Sheets that contain hafnium: selection by band gap

A search was made among 12 sheets that contain hafnium for a band gap of 3.22 eV, within 0.07 eV, with each candidate calculated in turn using r2SCAN in VASP. The table below gives the mean nearest-neighbour distance of every candidate, as known from previous calculations.

<table>
<tr><th>candidate</th><th>mean nearest-neighbour distance (Å)</th></tr>
<tr><td>HfPtS4</td><td>2.4403</td></tr>
<tr><td>HfPt2SnS8</td><td>2.4287</td></tr>
<tr><td>HfSiTe</td><td>2.7626</td></tr>
<tr><td>HfTaSe2S2</td><td>2.5288</td></tr>
<tr><td>HfTiTe2Se2</td><td>2.6621</td></tr>
<tr><td>Zr2HfS6</td><td>2.5481</td></tr>
<tr><td>HfGeO3</td><td>2.0054</td></tr>
<tr><td>HfSnSe4</td><td>2.6830</td></tr>
<tr><td>HfPt2S6</td><td>2.4192</td></tr>
<tr><td>HfSn3Te2S6</td><td>2.6043</td></tr>
<tr><td>ZrHf3S8</td><td>2.5422</td></tr>
<tr><td>Zr3HfTe2Se4S2</td><td>2.6482</td></tr>
</table>

Earlier work on sheets that contain hafnium had shown a general tendency for a larger mean nearest-neighbour distance to accompany a smaller band gap, and the search followed this tendency.

The first candidate was HfPt2S6, whose band gap came out as 1.81 eV. To raise the result, a candidate with a smaller mean nearest-neighbour distance was selected, namely HfGeO3 (2.0054 Å). It gave 3.25 eV. The crystal that met the target was HfGeO3, with 3.25 eV, found after two runs.